Using VASP 6.6.1 at the PBEsol level, we search for the biaxial strain in its plane at which MoS2 (single layer) attains a maximum zone-centre phonon frequency without LO shift of 472 cm⁻¹, to within 1 cm⁻¹. The search is restricted to the discrete settings 0, +1, +2 and +4 %.

The search begins at +2 %, where the value is 463 cm⁻¹.

The value is too low. Since one run alone does not show which way to proceed, a further run is made at +1 %, which yields 468 cm⁻¹.

A linear estimate from the two latest runs gives approximately +0.2 %. Running at the nearest available setting, 0 %, yields 473 cm⁻¹.

As this matches 472 cm⁻¹ within the tolerance, the procedure is complete after three runs.

The runs described above are listed below in the order in which they were carried out.

```
strain (%)	max. phonon at Γ, no LO shift (cm⁻¹)
2	463
1	468
0	473
```